Adjusting biaxial strain in its plane to reach a target band gap in GeSnBi4Te8 (single layer)

For GeSnBi4Te8 (single layer), the question is which biaxial strain in its plane gives a band gap of 0.79 eV, with a tolerance of 0.01 eV. The runs use HSE06@PBE in GPAW 26.7.0. Before these calculations, the structures were relaxed with a different method, r2SCAN. Calculations are available only at 0, +1.2, +2.4 and +3.6 %.

A first run at 0 % yields 1.02 eV.

At the first setting, which lies at the edge of the range, the value was too high. The search continues on the only side left, with +1.2 %, and the result is 0.94 eV.

On a straight line through the last two runs, the target falls at roughly +3.4 %. The next run is therefore at +3.6 %, which gives 0.79 eV.

That is close enough to the target of 0.79 eV, and the search stops here.